### Finding the biaxial strain in the (0001) plane that gives AlGa5N6 (P3m1) the wanted volume per atom

We want to find the biaxial strain in the (0001) plane that brings the volume per atom of AlGa5N6 (P3m1) to 11.64 Å³, within 0.02 Å³. The volume per atom is calculated with PET-OMAD-S, using UPET. Calculations can be run only at the following settings: 0, +0.8, +1.6 and +2.4 %.

The search begins at 0 %. The result is 11.23 Å³. The value so far is too low. Since stretching a crystal usually gives it more volume, the next run moves to +1.6 %, which gives 11.50 Å³.

From the last two runs, a linear estimate places the target near +2.43 %. The run at +2.4 %, the nearest available setting, gives 11.64 Å³. That result is close enough to 11.64 Å³, and the search stops.